We sought the biaxial strain in the (001) plane at which the minimum direct gap of Ge2SiN4 (P2_1/m) reaches 3.10 eV, within 0.01 eV, using LDA calculations in GPAW 26.7.0. No setting other than 0, +0.8, +1.6 and +2.4 % is accessible to the calculations.

A first calculation at 0 % yielded 3.17 eV.
The search began at an extreme setting. That run gave a value above the target. All remaining candidates therefore lie on one side. The next run, at +0.8 %, gives 3.10 eV.
This lies within the tolerance of the target value. No further runs are needed.